Calculations with the unnamed code, using PBEsol, are employed to determine the pressure at which the density of MgTe (wurtzite) equals 3.97 g/cm³ to within 0.04 g/cm³. Calculations are, however, available only at -2, -1, 0, 0.9, 2.1, 4.5, 9, 15, 22.5 and 30 GPa, so the answer must be drawn from these settings alone.

The calculation at 0.9 GPa returns 3.87 g/cm³. It is known that pressure raises the density. As the result obtained so far is too low, the search moves accordingly to 4.5 GPa, where the value is 4.18 g/cm³. A straight line through the last two runs reaches the target at about 2.06 GPa. The nearest available setting is 2.1 GPa, which gives 3.98 g/cm³. The target of 3.97 g/cm³ is thereby met to within the tolerance, and the search stops here.